Using UPET 0.3.1 with PET-OMat-S, I determine at which biaxial strain in the (111) plane the in-plane stress of MgAu (CsCl type) is 2.09 GPa, to within 0.50 GPa. My calculations are restricted to the settings -3, -1.5, +1.5 and +3 %, so I cannot evaluate any value in between.

Run 1 is at -3 %. It gives -5.31 GPa. The result so far is too low. Since more stretching needs more tensile stress, I move to +1.5 %, which gives 2.28 GPa.

That meets the target of 2.09 GPa within the tolerance, and the search ends after two runs. Interpolating the results, exactly 2.09 GPa corresponds to about +1.39 %.